## Search of crystals of space group Imm2 for a crystal of given formation energy

I search 9 crystals of space group Imm2 for a formation energy of -0.52 eV/atom ± 0.05 eV/atom, calculating one candidate after another with PBE in VASP. The table below lists the mean nearest-neighbour distance of every candidate, taken from earlier calculations.

```
candidate	mean nearest-neighbour distance (Å)
Sc3AlInN5	2.18
RuOs3	2.68
HfTi3Si8	2.52
TiAl2PbO6	1.94
Ta3WMoC5	2.21
CoIr3	2.67
Ga2In3As2P3	2.52
SiPb2	2.78
YZrFe2Co2	2.61
```

For crystals of space group Imm2, earlier results show mean nearest-neighbour distance and formation energy mostly rising together: a larger mean nearest-neighbour distance usually means a higher formation energy. I pick candidates accordingly. First, Sc3AlInN5: -1.24 eV/atom. Too low. I pick HfTi3Si8, with a larger mean nearest-neighbour distance of 2.52 Å, and get -0.55 eV/atom. This crystal meets the target, which ends the search after two runs.